Calculations with GFN1-xTB in tblite 0.8.0 were made to find at which strain along [010] under uniaxial stress the band gap of Si2CN4 (P2_1/m) would come to 3.81 eV, with a tolerance of 0.03 eV. Calculations could be performed at -1, 0, +1 and +2 %, and at these settings alone.

A first run was made at 0 %. It gave 3.64 eV. As the result lay below the target and the direction was not yet known, a second run was made at -1 %. This gave 3.81 eV. It fell within the tolerance, so the search stopped at this point.